Which of 10 crystals that contain selenium has a minimum direct gap of 1.64 eV, to within 0.10 eV? To answer this, candidates are calculated one after another with r2SCAN, using VASP 6.6.1. Prior to these calculations, the crystal structures had been relaxed with PBEsol. The known values of mean atomic mass for the candidates are collected in the table below.

| candidate | mean atomic mass (u) |
|---|---|
| GaHgSe2Br (P2/m) | 101.63 |
| Mg3Se2S (Cmc2_1) | 43.82 |
| Ge2Bi2Te3Se2 (Cm) | 122.66 |
| HfSnSe2S2 (Cm) | 86.54 |
| Be4CdSe5 (I-4m2) | 54.33 |
| Pb5Te3Se2 (C2/m) | 157.67 |
| Cd5Te2SeS2 (R3m) | 96.03 |
| Al3GaSe6 (R3) | 62.45 |
| Mn2SeS (R-3m) | 55.23 |
| CdCu2GeSe4 (I-42m) | 78.50 |

The choice among the candidates draws on earlier results for crystals that contain selenium, in which those with a higher mean atomic mass mostly have a smaller minimum direct gap.

The search started from Cd5Te2SeS2, for which the calculated minimum direct gap is 0.37 eV. As the value is too low, the search moved to a lower mean atomic mass, taking Be4CdSe5 (54.33 u). The outcome was 2.85 eV. A straight line through the last two results places the target at a mean atomic mass of about 74.68 u. Of the remaining candidates, CdCu2GeSe4 comes nearest, at 78.50 u, and it gave 0.15 eV. A linear estimate from the last two results suggests a mean atomic mass of roughly 65.16 u. The closest remaining candidate is Al3GaSe6, with 62.45 u, whose calculation yielded 1.39 eV. The last two results, taken on a straight line, point to a mean atomic mass of approximately 59.21 u. This is best matched among the remaining crystals by Mn2SeS, with 55.23 u. The result was 1.64 eV. This crystal meets the requirement, and the search is accordingly closed.